## Selection of a crystal by electron affinity from films with (11-20) faces

We screen 9 films with (11-20) faces for an electron affinity of 4.9 eV, within 0.1 eV, calculating one candidate after another with optB88-vdW in CP2K. The band gap of each candidate is known from earlier calculations:

| candidate | crystal structure | film | band gap (eV) |
|---|---|---|---|
| ZnSiN2(11-20) | P3m1 | 4.6 Å | 1.063 |
| AlGaAsN(11-20) | P3m1 | 5.4 Å | 0.418 |
| Si2GeC(11-20) | P6_3mc | 6.9 Å | 0.498 |
| CdTe(11-20) | wurtzite | 13.8 Å | 1.251 |
| Y6Sc3Al3Se4O14(11-20) | – | 8 Å, Se at the surface | 2.352 |
| InAlSb2(11-20) | P3m1 | 4.5 Å | 1.466 |
| Y2ScAlO6(11-20) | – | 8 Å, O at the surface | 3.647 |
| SnPbSe2(11-20) | R-3m | 4.3 Å | 1.312 |
| Hf2CN4(11-20) | P-3m1 | 5.3 Å | 1.587 |

The choice is guided by earlier results for films with (11-20) faces: where the band gap is larger, the electron affinity is mostly smaller.

The first candidate is Hf2CN4(11-20), with an electron affinity of 3.5 eV.

Too low, so we move to a smaller band gap: AlGaAsN(11-20), with 0.418 eV, gives 4.9 eV.

This crystal satisfies the target within tolerance and is the one sought.